For Ga2In4Se5S (single layer) I look for the biaxial strain in its plane that brings the band gap to 3.455 eV within 0.030 eV. The runs are PBE0@PBE calculations done in GPAW 26.7.0. The structures used here had been relaxed beforehand with PBEsol, not with the method of the calculations themselves. The available settings are limited to -1.5, -0.75, 0, +0.75 and +1.5 %. No other settings can be run.

The first run, at +0.75 %, gives 3.036 eV.
This lies too low, but from one point I cannot tell which way the setting should move. A second run at 0 % gives 3.183 eV.
A linear estimate from the last two runs puts the target near -1.39 %. I run at -1.5 %, the closest available setting, and get 3.471 eV.
With this value inside the tolerance, the search is complete after three runs.